The aim was to find which of 14 crystals that contain gallium had a minimum direct gap of 4.415 eV, within 0.200 eV. The minimum direct gap was calculated with mBJ in VASP 6.6.1, one candidate at a time. The crystal structures had been relaxed beforehand with PBE. The candidates and their known values of mean atomic mass were as follows.

| candidate | mean atomic mass (u) |
|---|---|
| GaInAs2 (P-4m2) | 83.6 |
| Ga3InO6 (R3) | 42.0 |
| Y2AlGaN4 (Pmm2) | 41.3 |
| Sc2GaInO6 (R3) | 37.0 |
| Al5GaN6 (P31m) | 24.1 |
| Al2GaIn3N6 (Cm) | 46.0 |
| ScAlGaInO6 (Cm) | 35.2 |
| Sc2AlGaN4 (R3m) | 30.3 |
| GaInSb2 (P-4m2) | 107.0 |
| Ga2O3 (Ia-3) | 37.5 |
| ScGaSi2O7 (C2) | 25.7 |
| GaCuTe2 (I-42d) | 97.1 |
| Ga2In3N5 (R-3m) | 55.4 |
| Cs2GaAgF6 (Fm-3m) | 55.7 |

Earlier results for crystals that contain gallium had shown that those with a higher mean atomic mass mostly had a smaller minimum direct gap. This guided the choice of candidates. Calculation began with GaInSb2, whose minimum direct gap came out at 0.145 eV. A result that low called for a lower mean atomic mass. The next candidate, Al2GaIn3N6, with a mean atomic mass of 46.0 u, gave 1.781 eV. This was too low, so a crystal with a lower mean atomic mass came next: ScGaSi2O7, with 25.7 u. It gave 5.856 eV. Following a straight line through the two latest results, the target lay at a mean atomic mass of about 32.9 u. ScAlGaInO6, at 35.2 u, was the nearest of those left and gave 4.797 eV. A linear estimate from the last two results placed the target near a mean atomic mass of 38.6 u. The closest remaining candidate was Ga2O3, at 37.5 u, which gave 4.368 eV. This crystal met the tolerance, and the search stopped after five runs.